The aim is to find the strain along [100] under uniaxial stress at which LiBeAs (P4/nmm) has a volume per atom of 13.88 Å³, within 0.02 Å³. The runs use LDA in GPAW. The possible settings are -2, -1, 0, +1 and +2 %. Values between them were not calculated.

The search starts at 0 %. This gives 13.78 Å³. The result so far was too low. Since stretching a crystal usually gives it more volume, the next run used +1 %. It gave 13.88 Å³. The result lies within the tolerance. No further runs were needed.